For In2CdSnAs4 (I-42m), find the share of As replaced by P that gives a band gap of 0.461 eV, to within 0.050 eV. You compute each setting with r2SCAN in VASP. Only the settings 0, 25, 50, 75 and 100 % are available for runs.

At 100 %, the first calculation yields 0.903 eV. The first value is too high, and the setting behind it already lies at the edge of the range. The remaining candidates all lie on one side, and 50 % comes next. It yields 0.446 eV. That meets the target within the tolerance. The search ends here, after two runs. If you interpolate between the runs, you get about 51.6 % for exactly 0.461 eV.